## Which of the crystals that contain copper comes closest to a target effective hole mass

Among 11 crystals that contain copper, which one reaches an effective hole mass of 0.31 mₑ, within 0.02 mₑ? Candidates are calculated one by one with HSE06 in VASP 6.6.1. The table below lists the minimum direct gap of each candidate, as known from earlier calculations.

```
candidate    structure  minimum direct gap (eV)
CdCu2SiTe4        Ama2                      1.2
GaCuS2            R-3m                      2.5
CdCu2SnS4        I-42m                      1.2
Mg2AlCuS4        I-42m                      3.5
Cu2HgSiTe3S         Cm                      1.0
CdCuAgSiSe4        I-4                      1.4
ScCuS2            R-3m                      3.2
Mg2AlCuTe4       I-42m                      2.5
Mg2AlCuSe4       I-42m                      2.7
Al2CuAgTe4       I-42m                      1.5
AlCuS2            R-3m                      3.4
```

To pick the next candidate, it helps that earlier results for crystals that contain copper show the effective hole mass mostly rising with the minimum direct gap: a larger minimum direct gap tends to mean a larger effective hole mass.

I began with ScCuS2 and got an effective hole mass of 0.47 mₑ. That is too high, so a crystal with a smaller minimum direct gap comes next: GaCuS2, whose minimum direct gap is 2.5 eV. It gives 0.57 mₑ. Here GaCuS2 breaks the rule of thumb, moving away from the target, so more than minimum direct gap matters. Since the result is above the target, I picked Al2CuAgTe4, with a smaller minimum direct gap of 1.5 eV, and got 0.30 mₑ. It falls within the tolerance, so the crystal has been found.